The question here is which of 16 crystals that contain cobalt has a net spin moment per atom of 1.277 μB, within 0.060 μB. The net spin moment per atom is calculated with r2SCAN in VASP, for one candidate at a time. It should be said that the structures were not relaxed in these calculations but had been relaxed beforehand with PBEsol. Previous calculations have already established the density of states near the Fermi level of the candidates, and these values are listed here.

| candidate | structure | DOS within 0.2 eV of the Fermi level (states/eV per atom) |
|---|---|---|
| Co2CuAg3 | P2/m | 0.7 |
| Co7Ir | Fmmm | 0.8 |
| CoCu | Cmmm | 0.6 |
| Co5Cu3 | R-3m | 0.7 |
| Co3Ni2Pd | P3m1 | 0.9 |
| Co4Ni2Ru | Cm | 1.0 |
| Fe2CoNi | R-3m | 0.9 |
| CoNiB | Ima2 | 0.7 |
| FeCo7 | P4/mmm | 0.7 |
| Co6WMo | P-6m2 | 0.7 |
| Al2Co3Ru3 | P-6m2 | 1.2 |
| Co2IrMo | P4/mmm | 0.7 |
| Mn2Co3Ni3 | Pmm2 | 0.7 |
| Co2NiPt | P3m1 | 0.7 |
| AlCoO3 | cubic perovskite | 0.3 |
| Co3Mo | P6_3/mmc | 0.7 |

In earlier results for crystals that contain cobalt, the density of states near the Fermi level and the net spin moment per atom have mostly risen together, so that a higher density of states near the Fermi level points to a larger net spin moment per atom. This serves as a guide for the search. For the first candidate, Co2CuAg3, the net spin moment per atom is found to be 0.605 μB. The value is below the target, and the next candidate is therefore Co3Ni2Pd, whose density of states near the Fermi level of 0.9 states/eV per atom is higher. Its result is 1.207 μB. As the last result is too low, we move to Co4Ni2Ru, whose density of states near the Fermi level is higher at 1.0 states/eV per atom, and obtain 1.310 μB. The value lies within the tolerance, so this is the crystal the search was meant to find.